Which of the crystals that contain indium has the elastic constant C33 we want?

Which of 13 crystals that contain indium has an elastic constant C33 of 99 GPa, within 10 GPa? Calculations with PBEsol in the unnamed code, one candidate at a time, can find out.

As a starting point, here is the formation energy of each candidate from earlier calculations.

| candidate | structure | formation energy (eV/atom) |
|---|---|---|
| Sc3AlInN5 | R3m | -1.4020 |
| GaInAg2S4 | I-4 | -0.4852 |
| GaIn3As4 | P3m1 | -0.1918 |
| InAgSe2 | R-3m | -0.3270 |
| In2SnTe | I-42d | -0.0970 |
| MgGaInTe4 | I-4 | -0.4394 |
| In2CuPSe2 | I-4m2 | -0.3364 |
| YSc2In2N5 | R3m | -1.0868 |
| In2O3 | P-3m1 | -1.4926 |
| Lu3InN4 | I4/mmm | -1.3801 |
| GaIn5N6 | P31m | -0.0822 |
| Sc3InO6 | R3 | -3.0978 |
| In5Sb3P2 | R3m | -0.0729 |

A useful pattern holds for crystals that contain indium in earlier results: a higher formation energy mostly comes with a lower elastic constant C33.

The first candidate is Lu3InN4, and its elastic constant C33 comes out as 336 GPa.

Since the value is above the target, In5Sb3P2 follows, its formation energy of -0.0729 eV/atom being higher. It returns 94 GPa.

This is the crystal the search was looking for, found after two runs.